Goal: a transverse strain of -0.35 % for PdPt3Ge4 (Pm), within 0.07 %, by choosing the strain along [010] under uniaxial stress. Method: r2SCAN, run in GPAW. Runs are available only at -2, -1, +1 and +2 %.

The first run, at +2 %, gives -0.69 %. At this point the value is too low. A known fact helps here: a crystal that is stretched in one direction usually shrinks across it. It points the search toward +1 %. The value for +1 % is -0.34 %. This meets the target. At +1 %, the value is -0.34 %. The search took two runs.